Among 12 crystals that contain selenium, which one comes to a minimum direct gap of 1.753 eV, within 0.080 eV? To find out, revPBE+D3(BJ) calculations are run in SIESTA 5.4.2, one crystal at a time. Earlier calculations give the following values of volume per atom for the candidates.

```
candidate    structure  volume per atom (Å³)
Mg3CdSe4         P-43m                  26.4
ZnCd2Te2Se        P3m1                  29.8
Zn3Se2S          I-4m2                  21.9
NaInSe2           R-3m                  23.6
In8Te2Se3S3       P3m1                  29.0
Mg3Se2S          I-4m2                  24.9
Ga2TeSe            R3m                  27.5
In2SeS           P-3m1                  27.7
Ga3InSe4          P3m1                  25.8
Ga2SeS           P-3m1                  22.9
CdSe          wurtzite                  28.6
Al8Te2Se3S3       P3m1                  23.9
```

The choice is guided by a trend seen earlier for crystals that contain selenium. Those with a larger volume per atom mostly show a smaller minimum direct gap.

1. We start with Al8Te2Se3S3. Its minimum direct gap comes out as 1.349 eV.
2. The value falls short, so the next choice is Ga2SeS, with a smaller volume per atom of 22.9 Å³. It comes out at 1.238 eV.
3. Ga2SeS does not follow the rule of thumb: its result is further from the target. Other factors besides volume per atom play a part, so we go on. Since the value lies below the target, we take Zn3Se2S, whose volume per atom is smaller at 21.9 Å³. Its result is 1.790 eV.

That matches the target 1.753 eV within the tolerance, and the search ends after three runs.